Question: which biaxial strain in the (010) plane gives TiNbO4 (Pnc2) a strain normal to the plane of 1.1 %, within 0.1 %? It is answered by runs with MACE-MPA-0 in MACE 0.3.16. Runs can be done only at -1, -0.5, +0.5 and +1 %.

Starting at −0.5 %, the result is 0.6 %. So far the result is too low, and a crystal that is stretched in a plane usually gets thinner across it. This points to −1 % as the next setting. It gives 1.2 %. Here the result meets the target of 1.1 % within the tolerance, and the search is finished. Exactly 1.1 % would lie near −0.917 %, interpolated between the runs.